# Ge2BiSbTeSe4 (Cm): the biaxial strain in the (100) plane required for a given volume per atom

The biaxial strain in the (100) plane at which the volume per atom of Ge2BiSbTeSe4 (Cm) reaches 28.3 Å³, within 0.1 Å³, was determined by calculations with PET-OMat-S in UPET. Runs can only be carried out at the following settings: -3.6, -2.4, -1.2 and 0 %.

A value of 29.5 Å³ was obtained from the first run, at 0 %. Because the result so far was too high and stretching a crystal usually gives it more volume, -1.2 % was chosen next. It gave 29.1 Å³. A straight line through the last two results gives about -3.6 % for the target. The nearest available setting is -3.6 %, which gave 28.2 Å³. This lies within the tolerance, and the search was stopped after three runs.